Solution sheet: pressure and the volume per atom of MnZnAlCu (P4mm)

For MnZnAlCu (P4mm), the volume per atom should be 12.112 Å³, within 0.050 Å³. Which pressure gives this? PBE calculations in Quantum ESPRESSO are used to find out. The available settings are 0, 4, 8 and 12 GPa, and no others.

The first run is at 0 GPa. It gives 13.203 Å³.

The result is too high. Recall that pressure lowers the volume per atom. We therefore try 4 GPa and get 12.789 Å³.

Draw a straight line through the last two results. It meets the target near 10.5 GPa. So the next run is at 12 GPa, which gives 12.124 Å³.

The value lies within the tolerance, so we stop.